Which of 13 crystals that contain phosphorus has an estimated Vickers hardness of 4.0 GPa, within 0.1 GPa? We calculate the estimated Vickers hardness for one candidate at a time with GFN1-xTB in tblite.

For reference, the following table lists the mean nearest-neighbour distance of each candidate, taken from earlier calculations.

<table>
<tr><th>candidate</th><th>structure</th><th>mean nearest-neighbour distance (Å)</th></tr>
<tr><td>AlIn5P6</td><td>P3m1</td><td>2.5324</td></tr>
<tr><td>GaB3P4</td><td>P-43m</td><td>2.0967</td></tr>
<tr><td>AlGaAsP</td><td>Pm</td><td>2.4031</td></tr>
<tr><td>Al3Ga2InAs3P3</td><td>Cm</td><td>2.3981</td></tr>
<tr><td>Al7As6P</td><td>R3</td><td>2.3953</td></tr>
<tr><td>Al5AsP4</td><td>I-4m2</td><td>2.3985</td></tr>
<tr><td>In3As2P</td><td>Pmm2</td><td>2.6010</td></tr>
<tr><td>GaIn4AsP4</td><td>Imm2</td><td>2.5376</td></tr>
<tr><td>In5As2P3</td><td>C2</td><td>2.5902</td></tr>
<tr><td>Ga4SbAs2P</td><td>Pm</td><td>2.4902</td></tr>
<tr><td>AlGa2In3P6</td><td>P3m1</td><td>2.4780</td></tr>
<tr><td>Al6As3P2N</td><td>P31m</td><td>2.2230</td></tr>
<tr><td>Al3Ga2As4P</td><td>R3m</td><td>2.4166</td></tr>
</table>

Looking at earlier results for crystals that contain phosphorus, a larger mean nearest-neighbour distance usually comes with a lower estimated Vickers hardness. The search makes use of this.

First up is AlGaAsP, which gives 5.1 GPa. The last result is too high, which points to a crystal with a larger mean nearest-neighbour distance. For Ga4SbAs2P, with 2.4902 Å, we get 4.3 GPa. The last two results, joined by a straight line, suggest a mean nearest-neighbour distance of about 2.5229 Å. The closest remaining match is AlIn5P6, with 2.5324 Å, giving 4.0 GPa. So this crystal is the one sought, found in three runs.